# Crystals that contain yttrium: screening by formation energy

This section searches 11 crystals that contain yttrium for one whose formation energy is -1.5708 eV/atom, within 0.1000 eV/atom. Each candidate is calculated separately with r2SCAN in the unnamed plane-wave code. The table below lists the mean nearest-neighbour distance of each candidate as obtained in earlier calculations.

```
candidate,structure,mean nearest-neighbour distance (Å)
Y2Si2O7,C2/m,1.7403
YPd2Si2,I4/mmm,2.5392
Y4Sb2S3,P-43m,2.8214
YGa3O6,R3,1.9623
PaYO4,I4_1/amd,2.3019
YCuS2,Pnma,2.3834
YScN2,Pmmn,2.3003
Y6AlInN8,C2/m,2.3383
YSc2Al2N5,R-3m,2.1784
Lu5Y2GaN8,P4/mmm,2.3078
YMgGaSnN4,Pm,2.0448
```

Among crystals that contain yttrium, earlier calculations indicate that those with a larger mean nearest-neighbour distance generally also have a higher formation energy, and the selection was made on this basis.

1. Starting with Lu5Y2GaN8, the calculated value is -1.7433 eV/atom.
2. The value falls short of the target. The next candidate therefore has a larger mean nearest-neighbour distance: Y6AlInN8, at 2.3383 Å, which gives -1.5558 eV/atom.

This crystal is therefore the one sought.